The candidates are 12 crystals that contain aluminium. The goal is a minimum direct gap of 3.95 eV, within 0.20 eV. We calculate the minimum direct gap of one candidate after another, with SCAN in VASP 6.6.1. The crystal structures were relaxed beforehand with a different method, r2SCAN. The mean atomic mass of each candidate is already known:

```
candidate,structure,mean atomic mass (u)
LaYAl2O6,P4/mmm,37.8
Al2O3,Pna2_1,20.4
Al3InAsP3,Pmm2,45.5
YScAl4N6,Cm,27.2
Ga3AlAs4,P3m1,67.0
Al4CdAs4Te,R3m,64.8
AlGaAsP,Cm,50.7
AlGa2Sb3,P3m1,88.6
Al2O3,R3m,20.4
InAlN2,Cm,42.5
AlPO4,P3_121,20.3
LaAlO3,P3m1,42.8
```

For crystals that contain aluminium, those with a higher mean atomic mass mostly have a smaller minimum direct gap. This guides the choice.

The calculation for AlPO4 comes first. It gives a minimum direct gap of 6.54 eV. That is too high. So a crystal with a higher mean atomic mass is next: Al3InAsP3, with 45.5 u. It gives 1.85 eV. Draw a straight line through the last two results. It meets the target at a mean atomic mass of about 34.2 u. So we try LaYAl2O6, whose mean atomic mass is 37.8 u. It gives 4.08 eV. This crystal fits. The search stops here.